Selecting among crystals that contain aluminium by minimum direct gap

Among 16 crystals that contain aluminium, the one with a minimum direct gap of 3.087 eV, within 0.100 eV, was sought by calculating one candidate after another with PBEsol in VASP.

Previous calculations supply the volume per atom for all candidates, listed in the table that follows.

```
candidate	structure	volume per atom (Å³)
Al6GaAs6N	Cm	20.5
Lu2AlGaS5O	Cm	19.4
Al2Ga2SbAs3	R3m	24.3
AlGaHgO4	R3m	11.4
Sc3Al3Ga2N8	Cmm2	12.1
AlB3As4	Amm2	15.9
AlB2N3	Imm2	7.2
Y2ScAlN4	P-42m	14.9
Al3InSb2As2	Amm2	27.2
Ga3AlAs4	I-42m	22.8
Al2In4SbP5	Pm	24.9
BaAlPO3F2	P-62c	14.2
AlB2N3	Cc	8.9
Sr3NbAlO7	I4mm	13.0
InAlSb2	R3m	31.9
ScAl3O6	P-3m1	9.7
```

Among crystals that contain aluminium, a larger volume per atom has mostly gone along with a smaller minimum direct gap in earlier results, which served as a guide in this search.

1. The first candidate is Al6GaAs6N, whose minimum direct gap comes out as 0.613 eV.
2. Being too low, the result leads to AlB2N3 (Imm2), a candidate with a smaller volume per atom of 7.2 Å³. Its calculation gives 3.116 eV.

This is the crystal that was sought, and the search ends here.